Among 10 crystals of three elements, the search looks for one with a maximum zone-centre phonon frequency without LO shift of 340.9 cm⁻¹, within 20.0 cm⁻¹. Each candidate is calculated separately with PET-OMat-S in UPET. Values of the mean nearest-neighbour distance, known from earlier calculations, are available for every candidate:

| candidate | structure | mean nearest-neighbour distance (Å) |
|---|---|---|
| Cd2AgRh | Heusler | 2.858 |
| MnPtO4 | Cmmm | 1.973 |
| NaCuCl2 | P4/mmm | 2.667 |
| SrSn2P2 | P-3m1 | 2.759 |
| Ti2AlRu | Heusler | 2.715 |
| Al2Cu3Ir3 | R-3m | 2.538 |
| Zn5HgTe6 | Pm | 2.689 |
| TiMoC | I4_1md | 2.057 |
| Al3As8P3 | P-6 | 2.389 |
| Mg3FeB8 | Cmmm | 1.957 |

In crystals of three elements, the maximum zone-centre phonon frequency without LO shift is mostly lower when the mean nearest-neighbour distance is larger, as earlier results show. The search uses this trend to pick candidates.

The first run, for Mg3FeB8, yields a maximum zone-centre phonon frequency without LO shift of 875.5 cm⁻¹. To lower the result, the search moves to a larger mean nearest-neighbour distance, choosing Ti2AlRu (2.715 Å). Its result is 334.3 cm⁻¹. The value meets the target 340.9 cm⁻¹ within the tolerance, so this crystal is the result of the search.